Finding a suitable density among crystals that contain boron

We have 8 crystals that contain boron and want one with a density of 4.59 g/cm³, within 0.20 g/cm³. The density is calculated for one candidate at a time, with RPBE+D4 using VASP. For each candidate we already know the mean atomic mass, as the following table shows.

| candidate | structure | mean atomic mass (u) |
|---|---|---|
| BN | R3m | 12 |
| BN | zinc blende | 12 |
| BAs | zinc blende | 43 |
| HfB2 | P6/mmm | 67 |
| TiB2 | P6/mmm | 23 |
| BAs | P4/mmm | 43 |
| ZrB2 | P6/mmm | 38 |
| BN | P6_3/mmc | 12 |

The choice is guided by earlier results for crystals that contain boron. In these, a higher mean atomic mass mostly comes with a higher density.

1. We begin with BAs (P4/mmm). Its density comes out as 5.80 g/cm³.
2. This is too high, so a crystal with a lower mean atomic mass comes next: ZrB2, with 38 u. It gives 6.30 g/cm³.
3. The result for ZrB2 moved away from the target, against the rule of thumb. So the mean atomic mass is not all that counts. The search continues. To bring the value down toward the target, BN (R3m) was taken next for its lower mean atomic mass of 12 u. The result was 2.49 g/cm³.
4. Joining the last two results with a straight line points to a mean atomic mass near 26 u. The closest remaining candidate is TiB2, at 23 u, which yields 4.72 g/cm³.

This crystal therefore meets the target, and the search stops after four runs.